Here, 9 crystals of space group C2/m are candidates. One of them should have a density of 4.1 g/cm³, within 0.1 g/cm³. The candidates are calculated one by one with PBE, using VASP 6.6.1. For each candidate, the mean atomic mass is known in advance. The values are as follows.

| candidate | mean atomic mass (u) |
|---|---|
| Zr2B3 | 43 |
| Be4Ga2C | 27 |
| GeSn2N2 | 68 |
| SrO | 52 |
| ZrO2 | 41 |
| F | 19 |
| Sc2GeTe4 | 96 |
| CuSb2 | 102 |
| NbSnSe4 | 88 |

It has been found for crystals of space group C2/m that, where the mean atomic mass is higher, the density is mostly higher as well. This guides the search.

For GeSn2N2, taken first, a density of 6.8 g/cm³ is found.

The result is too high. A lower mean atomic mass is therefore sought. F is chosen (19 u), and it gives 2.0 g/cm³.

The last two results are joined by a straight line. It meets the target near a mean atomic mass of 40 u. So ZrO2 is taken, at 41 u, and gives 4.5 g/cm³.

The value is too high. The next candidate, Be4Ga2C, has a lower mean atomic mass (27 u). For it, 3.1 g/cm³ is obtained.

The search ends without a match. From the results so far and the search rule, the wanted crystal should have a mean atomic mass between 27 u and 41 u. No untried candidate falls in this range. The closest result was obtained for ZrO2, at 4.5 g/cm³.